Our question is simple to state: what biaxial strain in the (001) plane brings the density of TaNb5As2P4 (Imm2) to 7.55 g/cm³, to within 0.01 g/cm³? Calculations with SevenNet-l3i5 in SevenNet will tell us. Runs are available at -0.5, 0, +0.5 and +1 % and at no other settings.

Our starting point is 0 %, which gives 7.58 g/cm³. The value so far is too high. We know that stretching a crystal usually lowers its density, so the next setting to try is +0.5 %. It gives 7.55 g/cm³. That is within the tolerance, and no further runs are needed.